Goal: a band gap of 0.571 eV, within 0.100 eV. Candidates: 17 crystals of four elements. Method: LDA in GPAW, one candidate per run. Before these calculations, the structures were relaxed with PBEsol. The table below gives the known mean atomic mass of each candidate.

```json
[
  {"candidate": "NiRu3Si3Ge", "structure": "Pm", "mean atomic mass (u)": 64.8},
  {"candidate": "Zn2Cd2SeS3", "structure": "P3m1", "mean atomic mass (u)": 66.3},
  {"candidate": "MgCd5Te3Se3", "structure": "P3m1", "mean atomic mass (u)": 100.5},
  {"candidate": "Mg2AlGa3O8", "structure": "R-3m", "mean atomic mass (u)": 29.5},
  {"candidate": "BaMoP2O8", "structure": "C2/m", "mean atomic mass (u)": 35.3},
  {"candidate": "TaNbAl2O8", "structure": "P2", "mean atomic mass (u)": 38.0},
  {"candidate": "NaLi3Ga4S8", "structure": "P-4", "mean atomic mass (u)": 36.2},
  {"candidate": "K4HfCO6", "structure": "Imm2", "mean atomic mass (u)": 36.9},
  {"candidate": "ZnBeHgTe3", "structure": "P3m1", "mean atomic mass (u)": 109.6},
  {"candidate": "LiAgGeN2", "structure": "P-4m2", "mean atomic mass (u)": 43.1},
  {"candidate": "TiCrCo2Sb2", "structure": "R3m", "mean atomic mass (u)": 76.9},
  {"candidate": "NiPtSiGe", "structure": "Pm", "mean atomic mass (u)": 88.6},
  {"candidate": "ScGaIn2Sb4", "structure": "P3m1", "mean atomic mass (u)": 103.9},
  {"candidate": "KTi2BiO6", "structure": "I-42m", "mean atomic mass (u)": 44.0},
  {"candidate": "TiNiSiGe", "structure": "Pm", "mean atomic mass (u)": 51.8},
  {"candidate": "Sr2MgZnF8", "structure": "P4/mmm", "mean atomic mass (u)": 34.7},
  {"candidate": "GaInCu2O4", "structure": "P-3m1", "mean atomic mass (u)": 47.0}
]
```

We choose by mean atomic mass. For crystals of four elements, a higher mean atomic mass has mostly gone with a smaller band gap.

The calculation for ScGaIn2Sb4 comes first. It gives a band gap of 0.000 eV. The value is too low. A lower mean atomic mass should help, so we try NiPtSiGe (88.6 u). It gives 0.000 eV. Too low. Next is Zn2Cd2SeS3, whose mean atomic mass is lower (66.3 u). The result is 0.575 eV. This crystal matches the target. The search ends.